This search looks for the pressure that brings the mean nearest-neighbour distance of TiTaSi3Ge (C2) to 2.5436 Å within 0.0010 Å. All runs use PBEsol in VASP 6.6.1. We can run the calculations at 0, 1.5, 3, 4.5 and 6 GPa, and at no other settings.

At 0 GPa, the first result is 2.5552 Å. At present the value is too high. Physics tells us that pressure usually brings the atoms closer together, so 1.5 GPa comes next. Its result is 2.5492 Å.

Following a linear estimate from the last two results, the target lies near 2.9 GPa, so the next run is at 3 GPa. It gives 2.5432 Å. Here the result falls within the tolerance around the target 2.5436 Å, and the search ends.

For reference, all runs carried out so far are collected here in the order they were made.

| pressure (GPa) | mean nearest-neighbour distance (Å) |
|---|---|
| 0 | 2.5552 |
| 1.5 | 2.5492 |
| 3 | 2.5432 |